The question here is at which pressure the minimum direct gap of SiGeO4 (P321) reaches 4.899 eV, within 0.020 eV. We answer it with calculations using r2SCAN in GPAW 26.7.0. Keep in mind that runs exist for 0, 3, 6 and 9 GPa only.

The search begins with a run at 6 GPa. The result is 5.028 eV. The result is above the target. A single run does not tell us the direction, so a second one follows at 9 GPa, giving 5.127 eV.

A linear estimate from the last two runs puts the target near 2.1 GPa. We use the closest available setting, 3 GPa, and get 4.887 eV. This is within tolerance: 4.887 eV at 3 GPa. The search took three runs.

Here are all the runs from this section, in the order they were made.

| pressure (GPa) | minimum direct gap (eV) |
|---|---|
| 6 | 5.028 |
| 9 | 5.127 |
| 3 | 4.887 |